Among 12 crystals of space group Pmna that contain oxygen, one with a lattice parameter b of 5.893 Å, within 0.030 Å, was sought by calculating candidates in sequence with VASP and PBE+U. The candidates and their known mean atomic masses are as follows.

| candidate | mean atomic mass (u) |
|---|---|
| Cr2Ga3AgO8 | 39.2 |
| LiGa3Fe2O8 | 32.6 |
| NaMn5O8 | 30.4 |
| NaMn2Ga3O8 | 33.6 |
| Cr5AgO8 | 35.4 |
| V5AgO8 | 35.0 |
| FeAs2O6 | 33.5 |
| LiCo5O8 | 30.7 |
| Cr5TlO8 | 42.3 |
| Fe5AgO8 | 36.8 |
| NaGa3Co2O8 | 34.1 |
| LiGa3Co2O8 | 33.0 |

Earlier results for crystals of space group Pmna that contain oxygen show that those with a higher mean atomic mass mostly have a larger lattice parameter b, and I used this to guide the choice.

1. I began with Cr5TlO8, which gave 6.551 Å.
2. The value was too high. Fe5AgO8 has a lower mean atomic mass (36.8 u) and gave 6.125 Å.
3. From the last two results, a linear estimate pointed to a mean atomic mass of about 33.8 u. Among the remaining candidates, NaMn2Ga3O8 was closest, with 33.6 u, and its result was 6.115 Å.
4. With the result too high, a lower mean atomic mass was called for, and LiGa3Fe2O8 (32.6 u) came next, giving 5.898 Å.

This crystal is the one that was sought, and the search ended after four runs.